At which pressure does the density of states at the Fermi level of BaNi2As2 (I4/mmm) reach 0.52 states/eV per atom, within 0.01 states/eV per atom? This is determined by calculations with PBEsol in GPAW 26.7.0. No settings other than 0, 4, 8 and 16 GPa were considered in the calculations.

First, a run at 8 GPa is performed, giving 0.73 states/eV per atom.

This is too high, and the direction cannot be told from one run, so a second run is made at 16 GPa, giving 0.52 states/eV per atom.

The target 0.52 states/eV per atom is thereby reached within the tolerance, and no further runs were made.